## Choice of strain along [0001] under uniaxial stress for a required transverse strain in InAlN2 (R3m)

The transverse strain of InAlN2 (R3m) depends on the strain along [0001] under uniaxial stress. Target: -0.205 %, tolerance 0.040 %. Each run is a revTPSS calculation in VASP. The run grid is fixed at -1.6, -0.8, +0.8 and +1.6 %. Points between these settings cannot be run.

The first run is at -1.6 %. It gives 0.414 %. The value so far is too high. Since a crystal that is stretched in one direction usually shrinks across it, the next setting is -0.8 %. It gives 0.197 %. The last two points, joined by a straight line, hit the target near +0.68 %. Next run: +0.8 %. Result: -0.198 %. This is within the tolerance. The search ends after three runs.